**Adjustment of the biaxial strain in the (001) plane to reach a chosen mean nearest-neighbour distance for SiGe2 (I4_1/amd)**

This workflow searches for the biaxial strain in the (001) plane that brings the mean nearest-neighbour distance of SiGe2 (I4_1/amd) to 2.411 Å (tolerance 0.001 Å). Each run is a PBEsol calculation in GPAW 26.7.0. Only the settings 0, +1, +2 and +3 % are available for runs in this workflow.

The search begins with a run at +1 %. The result is 2.420 Å. At this point the result is too high. It is known that stretching a crystal usually moves its atoms apart, so the search moves to 0 %, obtaining 2.410 Å.

The result is close enough to 2.411 Å, and the search stops here after two runs. Interpolated between runs, the exact value of 2.411 Å corresponds to about +0.10 %.